Pressure as a control on the lattice parameter a of InCuO (Cmme)

I sought the pressure at which the lattice parameter a of InCuO (Cmme) comes to 6.028 Å with a tolerance of 0.001 Å, running PBEsol calculations in VASP 6.6.1 at several settings. The available data are limited to the settings 0, 2.5, 5 and 7.5 GPa.

At 0 GPa, the starting point, the result is 5.946 Å. I began at one end of the range of settings, and the result there was too low. All remaining candidates lie on the opposite side, so the second run uses 2.5 GPa. It gives 5.968 Å. Drawing a straight line through the two most recent points, I expect the target at about 9.3 GPa. The nearest setting I can use is 7.5 GPa, giving 6.030 Å. The target thus lies between the results at 2.5 GPa and 7.5 GPa, so I tried 5 GPa, which lies between them. It gives 6.028 Å. With this result inside the tolerance, no further runs are needed. The search took four runs.